## Determining the share of Ca replaced by Cd needed for a given density of CaF2 (fluorite)

Our question concerns CaF2 (fluorite): for which share of Ca replaced by Cd is its density equal to 5.45 g/cm³, within a tolerance of 0.20 g/cm³? We answer it by calculation, using UPET 0.3.1 with PET-OMAD-S. Only the settings 0, 25, 50, 75 and 100 % are available for the calculations.

To begin with, we try 100 %, and the result is 6.38 g/cm³. Since the first run sat at the edge of the available settings and its value was too high, the remaining settings all lie on one side. Of these, 75 % is tried next and gives 5.58 g/cm³. Since this value is close enough to the target of 5.45 g/cm³, the search is complete. It took two runs.